The task is to find, among 11 crystals of two elements, a crystal whose density is 10.30 g/cm³ within 0.30 g/cm³. Each candidate is calculated in turn with PBE, using VASP.

For every candidate the mean atomic mass is known beforehand, as listed here.

```json
[
  {"candidate": "Co2P (P-62m)", "mean atomic mass (u)": 49.61},
  {"candidate": "CuRh (Cm)", "mean atomic mass (u)": 83.23},
  {"candidate": "CuGe (P6/mmm)", "mean atomic mass (u)": 68.09},
  {"candidate": "NaSb (P6_3/mmc)", "mean atomic mass (u)": 72.38},
  {"candidate": "MnMo (R-3m)", "mean atomic mass (u)": 75.44},
  {"candidate": "HgTe (rock salt)", "mean atomic mass (u)": 164.09},
  {"candidate": "ZrAl2 (P6/mmm)", "mean atomic mass (u)": 48.40},
  {"candidate": "CrSe (wurtzite)", "mean atomic mass (u)": 65.48},
  {"candidate": "Rb2As3 (Fmmm)", "mean atomic mass (u)": 79.14},
  {"candidate": "PtSn2 (fluorite)", "mean atomic mass (u)": 144.17},
  {"candidate": "Cu3Pt (Fm-3m)", "mean atomic mass (u)": 96.43}
]
```

Previous results for crystals of two elements suggest that a higher mean atomic mass generally accompanies a higher density. The choice of candidate is guided by this.

1. The search opens with CrSe, which gives 4.44 g/cm³.
2. The result is below the target. The next candidate should have a higher mean atomic mass, and PtSn2, at 144.17 u, gives 10.21 g/cm³.

This is the crystal we were looking for, so the search ends here.